Matching a target formation energy within a set of crystals of space group P4/mmm

This search examines 10 crystals of space group P4/mmm for a formation energy of -0.436 eV/atom, with a tolerance of 0.080 eV/atom. Each candidate is calculated individually with MACE-MPA-0, using MACE. Values of the mean nearest-neighbour distance from earlier calculations are listed below for all candidates.

```
candidate  mean nearest-neighbour distance (Å)
CsLaNb2O7                                2.140
InPbS2                                   2.929
Ni6PbSb                                  2.629
YMn2Ge2C                                 2.272
Cs2AuPI6                                 3.087
SrAl2PbO6                                2.071
ZrTaC2                                   2.290
LaTiSeO2                                 2.275
HfNbPb2O6                                2.231
La2AlBiO6                                2.128
```

The choice of candidates is guided by earlier results for crystals of space group P4/mmm, in which a larger mean nearest-neighbour distance mostly accompanies a higher formation energy. The search begins with CsLaNb2O7, which gives -2.932 eV/atom. This is too low, so a crystal with a larger mean nearest-neighbour distance is taken next. The choice is InPbS2, with a mean nearest-neighbour distance of 2.929 Å, and it gives -0.439 eV/atom. This crystal therefore meets the target of -0.436 eV/atom, and the search concludes after two runs.